Which of the crystals of three elements has the required effective hole mass

Which of 10 crystals of three elements has an effective hole mass of 0.39 mₑ, within 0.02 mₑ? We calculated the effective hole mass for one candidate at a time with PBEsol in Quantum ESPRESSO.

For each candidate, the band gap from earlier calculations is as follows:

| candidate | structure | band gap (eV) |
|---|---|---|
| B4PN3 | Pm | 0.745 |
| Ca4SO3 | Pm-3m | 2.763 |
| Ga6PN5 | P31m | 1.317 |
| Al8As5P3 | Amm2 | 1.244 |
| Li5PO | F-43m | 0.738 |
| CsSnCl3 | cubic perovskite | 0.579 |
| AlGa4As5 | I-4 | 0.633 |
| Li2SnS3 | Cmc2_1 | 2.160 |
| Al3SbAs2 | I-4m2 | 1.094 |
| Zn2SiO4 | spinel | 2.548 |

Earlier results for crystals of three elements suggest that the effective hole mass is mostly larger where the band gap is larger, and the search uses this as a guide.

We began with Zn2SiO4, which gives 1.11 mₑ.

That is too high, so next is a crystal with a smaller band gap: Li5PO, at 0.738 eV. It gives 0.33 mₑ.

A straight line through the last two results puts the target at a band gap of about 0.877 eV. Of those left, B4PN3 comes nearest (0.745 eV), and it gives 0.29 mₑ.

The result for B4PN3 moved away from the target, against the rule of thumb, so the band gap is not all that counts. The search continues. Since the value falls short, we chose Al3SbAs2, with a larger band gap of 1.094 eV, and obtained 0.21 mₑ.

With Al3SbAs2 the result drifted away from the target, against expectation from the band gap. So the band gap is not all that counts, and we went on. Since the value falls short, we chose Ga6PN5, with a larger band gap of 1.317 eV, and obtained 0.40 mₑ.

The search ends with Ga6PN5, which gives 0.40 mₑ, after five runs in all.